Screening lead-doped crystals by substitution energy

The aim is to find which of 10 lead-doped crystals has a substitution energy of 7.8 eV to within 0.1 eV. Candidates are taken one at a time and calculated with r2SCAN in VASP 6.6.1.

From earlier calculations, the distance to the site's neighbours of each candidate is already known. The values are listed below.

| candidate | crystal structure | defect | mean distance to neighbours (Å) |
|---|---|---|---|
| Ga4Sb3P | P-43m | Pb-doped, cell of 32 atoms | 2.8597 |
| GaIn3P4 | P-43m | Pb-doped, cell of 32 atoms | 2.7141 |
| InTe | rock salt | Pb-doped, cell of 32 atoms | 3.1827 |
| SnSbPS6 | R3 | Pb-doped, cell of 36 atoms | 2.8841 |
| ZnAg2SnS4 | I-4 | Pb-doped, cell of 32 atoms | 2.5325 |
| Hf2Ta2NbC5 | R3m | Pb-doped, cell of 30 atoms | 2.3873 |
| LiHg | CsCl type | Pb-doped, cell of 32 atoms | 2.9108 |
| MnGa2S4 | I-4 | Pb-doped, cell of 35 atoms | 2.6680 |
| In5As2P3 | Imm2 | Pb-doped, cell of 30 atoms | 2.7478 |
| Ge3Sn3TeSe5 | P3m1 | Pb-doped, cell of 36 atoms | 3.1834 |

In lead-doped crystals, as earlier results show, the substitution energy mostly decreases as the distance to the site's neighbours becomes larger. This served as our guide in the search.

First we calculate Pb-doped MnGa2S4 and obtain 1.9 eV. The last result falls short, so we go to Pb-doped Hf2Ta2NbC5, where the distance to the site's neighbours is smaller (2.3873 Å). The calculation gives 7.7 eV. This is within the tolerance of the target value, so this crystal is the one we wanted and no further candidates need to be checked.